# Screening films that contain nitrogen for a target minimum direct gap

Which of 9 films that contain nitrogen has a minimum direct gap of 2.13 eV, within 0.07 eV? To find out, the minimum direct gap is calculated with PBEsol in Quantum ESPRESSO 7.5, one candidate at a time.

For every candidate, the mean nearest-neighbour distance is known from previous calculations, as the following table shows.

```
candidate        crystal structure    film  mean nearest-neighbour distance (Å)
Al2GaP2N(11-20)               P3m1   5.5 Å                                2.101
LiMgN(001)                    Pnma   7.5 Å                                1.977
BN(11-20)                 wurtzite   5.1 Å                                1.463
Sc3AlN4(010)                  C2/m   6.2 Å                                1.982
Li4NCl(11-20)                 R-3m   5.4 Å                                1.983
GaIn2N3(11-20)                P3m1   3.4 Å                                1.937
Al3Ga2InN6(010)                 Cm  14.4 Å                                1.893
InN(10-10)                wurtzite  12.3 Å                                2.104
AlGaInN3(010)                   Cm   8.1 Å                                1.904
```

Earlier results for films that contain nitrogen offer a useful guide: among them, a larger mean nearest-neighbour distance mostly goes with a smaller minimum direct gap. That pattern shapes the choice of which candidate to try. The first candidate is Sc3AlN4(010), and its minimum direct gap comes out at 1.28 eV. The result falls short, which calls for a crystal with a smaller mean nearest-neighbour distance. The choice falls on Al3Ga2InN6(010), at 1.893 Å, and the calculation gives 2.15 eV. That falls inside the tolerance, so this is the crystal the search set out to find.